Here we're looking for the share of Te replaced by Se that gives NbTe2 (C2/m) a formation energy of -0.4626 eV/atom, within 0.0200 eV/atom. The calculations are done with PBE+D3(BJ) in GPAW 26.7.0. We can only run it at 0, 16.7, 50, 83.3 and 100 %, so those are the settings to pick from.

At 50 %, the result is -0.6585 eV/atom.

That's too low, and from one run we can't tell which way to go, so we try 0 %. It gives -0.4762 eV/atom.

That's within the tolerance of the target, so we can stop here.